Here is how I searched the 11 point defects in crystals that contain aluminium for one with a maximum gap near the Fermi level of 1.066 eV, to within 0.100 eV. Each maximum gap near the Fermi level was calculated separately with LDA in Quantum ESPRESSO. Earlier calculations give the distance to the site's neighbours for every candidate, and I have collected these in the following table.

\begin{tabular}{lrrr}
\hline
candidate & crystal structure & defect & mean distance to neighbours (Å) \\
\hline
Al4Ga2As5P & P3m1 & Si-doped, cell of 36 atoms & 2.39 \\
Sc3AlIn2N6 & C2/m & 16.7\% C & 2.23 \\
ScAlN2 & R-3m & Pb-doped, +2\% biaxial strain in the (0001) plane, cell of 32 atoms & 2.27 \\
GaAl3N4 & P3m1 & O-doped, cell of 32 atoms & 1.94 \\
Sc2Al2InN5 & R3m & Zn-doped, cell of 40 atoms & 2.16 \\
Sc2AlInO6 & R3 & Ti-doped, cell of 40 atoms & 2.00 \\
AlN & wurtzite & As-doped, cell of 36 atoms & 2.24 \\
Sc2AlInN4 & P2/m & Mn-doped, −0.5\% biaxial strain in the (001) plane, cell of 32 atoms & 2.06 \\
Al2O3 & C2/m & Ga-doped, cell of 30 atoms & 1.82 \\
Al2SbAs & R3m & Cd-doped, cell of 28 atoms & 2.65 \\
AlGaIn2O6 & P-6m2 & N-doped, cell of 40 atoms & 1.89 \\
\hline
\end{tabular}

The choice was guided by earlier results for point defects in crystals that contain aluminium, where those with a larger distance to the site's neighbours mostly have a smaller maximum gap near the Fermi level. For Ti-doped Sc2AlInO6, the first one I calculated, the result was 3.705 eV. Since the result was above the target, I moved to Si-doped Al4Ga2As5P, with a larger distance to the site's neighbours of 2.39 Å, and got 0.655 eV. On a straight line through the previous two points the target falls at a distance to the site's neighbours of about 2.34 Å. Taking the nearest candidate left, Pb-doped ScAlN2 (2.27 Å), gave 0.779 eV. Being too low, the result pointed to a crystal with a smaller distance to the site's neighbours. That was Sc3AlIn2N6 with 16.7% C, at 2.23 Å, with a result of 1.095 eV. That matches 1.066 eV, so this crystal is the one the search was after.